The aim is to find the strain along [11-20] under uniaxial stress at which the density of Cd5Te4S (R3m) reaches 5.690 g/cm³, within 0.004 g/cm³. This is determined with Stillinger-Weber calculations in LAMMPS. Runs are available at -1.6, -0.8, 0, +0.8 and +1.6 % and at no intermediate or further settings.

Starting at +0.8 %, the calculated value is 5.712 g/cm³.

Because stretching a crystal usually lowers its density, a value that is too high indicates which side to search. The next setting was +1.6 %, and the result was 5.692 g/cm³. Since this is close enough to 5.690 g/cm³, the search is complete.